Sought here is a crystal among 11 crystals of three elements with a minimum direct gap of 0.784 eV, within 0.100 eV. Values come from WC in GPAW 26.7.0, one candidate at a time.

From earlier calculations, each candidate has a known mean nearest-neighbour distance:

```
candidate,structure,mean nearest-neighbour distance (Å)
LaLuO3,P-6m2,2.2898
KLuS2,R-3m,2.7959
Cd2HgF6,P-3m1,2.3274
ZrCoP,half-Heusler,2.4452
LiBO2,I-42d,1.6081
HfPbO3,P4mm,2.1395
SrAg2Se2,P-3m1,2.7812
Al3Sb2P,I-4m2,2.5357
ZnBeSe2,R3m,2.2804
Al2GaP3,P3m1,2.3686
Cd2TeSe,P3m1,2.6759
```

Guiding the choice is a trend from earlier results for crystals of three elements: those with a larger mean nearest-neighbour distance mostly have a smaller minimum direct gap.

The first candidate is Cd2TeSe, and its minimum direct gap comes out as 0.151 eV. That is too low, so a crystal with a smaller mean nearest-neighbour distance is next: Al3Sb2P, whose mean nearest-neighbour distance is 2.5357 Å. It gives 0.806 eV. This is the crystal that was looked for. It meets 0.784 eV, and the search needed two runs.